The search covers 10 crystals of space group I4/mmm, of which one with a basal-plane Drude plasma energy of 8.0 eV, to within 0.2 eV, is required. Each candidate is calculated individually with r2SCAN in the unnamed code. For each candidate, the volume per atom has been determined in earlier calculations. These values are collected below.

```
candidate  volume per atom (Å³)
Al4CuMo                   17.50
Al4CuW                    17.60
AlCuPd2                   13.57
Hf2Mo                     19.80
AgAu2                     17.60
ZrNi2Si2                  13.56
Au2Sn                     20.11
In                        26.25
AlCuPt2                   13.76
NbNi2Si2                  12.76
```

The choice is guided by a trend in earlier results for crystals of space group I4/mmm: those with a larger volume per atom mostly show a higher basal-plane Drude plasma energy. ZrNi2Si2 is calculated first and gives 4.7 eV. To raise the result, the search moves to a larger volume per atom, selecting Hf2Mo (19.80 Å³). The value obtained is 5.6 eV. The result lies below the target. A candidate with a larger volume per atom is therefore selected, namely In, at 26.25 Å³, and its calculation yields 10.6 eV. The result lies above the target. A candidate with a smaller volume per atom is therefore selected, namely Au2Sn, at 20.11 Å³, and its calculation yields 8.0 eV. This crystal is therefore the one sought, and the search ends.